Problem: find the biaxial strain in the (001) plane for which the calculated mean nearest-neighbour distance of Zr3HfTi2N6 (Cm) lies within 0.0006 Å of 2.1830 Å. Method: PBEsol, in the unnamed plane-wave code. Only the following settings are available for runs: -1, -0.5, 0, +0.5 and +1 %.

Starting at −0.5 %, we find 2.1772 Å. Our current result is too low. We know that stretching a crystal usually moves its atoms apart, and this tells us to move to 0 %. There the value is 2.1802 Å.

A straight line through the last two runs reaches the target at about +0.47 %. The nearest available setting is +0.5 %, which gives 2.1828 Å. That is within the tolerance, and the search is complete.

The following table gathers each run mentioned above, arranged in the order in which it was made.

```
strain (%),mean nearest-neighbour distance (Å)
-0.5,2.1772
0,2.1802
0.5,2.1828
```